Adjustment of strain along [110] under uniaxial stress to obtain a given mean nearest-neighbour distance in Hf3Ge2 (P4/mbm)

Calculations with r2SCAN in the unnamed plane-wave code are used to identify the strain along [110] under uniaxial stress that brings the mean nearest-neighbour distance of Hf3Ge2 (P4/mbm) to 2.7260 Å, within 0.0010 Å. Results can be obtained at 0, +1.2, +2.4 and +3.6 %, and at no other settings.

The search begins at 0 %, where the result is 2.7011 Å.
The result so far is too low. The relation that stretching a crystal usually moves its atoms apart determines the side on which the search continues, and the calculation at +1.2 % yields 2.7094 Å.
A linear estimate based on the last two results places the target near +3.6 %. The run is therefore made at +3.6 %, the closest available setting, and yields 2.7257 Å.
This result meets the target of 2.7260 Å: at +3.6 %, the value is 2.7257 Å. The search required three runs in total.